Using UPET with PET-OMat-S, 13 crystals that contain scandium are screened one at a time for an elastic constant C33 of 59 GPa, within 10 GPa. Known values of the formation energy, from earlier calculations, are as follows.

| candidate | formation energy (eV/atom) |
|---|---|
| Sc2V2CuPt (P4/mmm) | -0.129 |
| Sc3Al3In5BN12 (P31m) | -0.717 |
| Sc2AlInN4 (P3m1) | -1.139 |
| Sc4AlN5 (I4/m) | -1.755 |
| ScV2IN2 (P-6m2) | -0.759 |
| NaScNi4Si2 (P-6m2) | -0.433 |
| YSc2Al2N5 (R3m) | -1.511 |
| CaMg4Sc (P-6m2) | -0.020 |
| ScMoC2 (P6_3/mmc) | -0.474 |
| ScAlIn2N4 (R3m) | -0.581 |
| ScCuSe2 (I-42d) | -0.970 |
| Lu3Sc5Se (P-62m) | -0.340 |
| ScPd7As2 (I4/mmm) | -0.586 |

Guided by earlier results for crystals that contain scandium, where a higher formation energy mostly came with a lower elastic constant C33, the search picks candidates accordingly.

1. First up is Lu3Sc5Se, at 83 GPa.
2. That is too high, so a crystal with a higher formation energy is next: Sc2V2CuPt, with a formation energy of -0.129 eV/atom. It gives 113 GPa.
3. Against expectation, Sc2V2CuPt lands further from the target. Formation energy alone does not decide the outcome, and the search goes on. With the result too high, the search moves to CaMg4Sc, whose formation energy is -0.020 eV/atom, a higher value. It yields 60 GPa.

That matches the target of 59 GPa, and the search ends after three runs.